# Which biaxial strain in its plane gives CaZnCl4 (single layer) the ionisation energy we want

Take CaZnCl4 (single layer). Which biaxial strain in its plane gives it an ionisation energy of 8.050 eV, to within 0.006 eV? We'll find out by running PBE+D4 in CP2K. The choices are 0, +0.75, +1.5 and +3 %. Those are the only settings we can run.

The first run is at 0 %, and it gives 8.106 eV. The first run used the extreme setting. Its value came out too high. That leaves one direction. We try +1.5 % and get 8.046 eV. Target met. At +1.5 % the result is 8.046 eV, after two runs in total.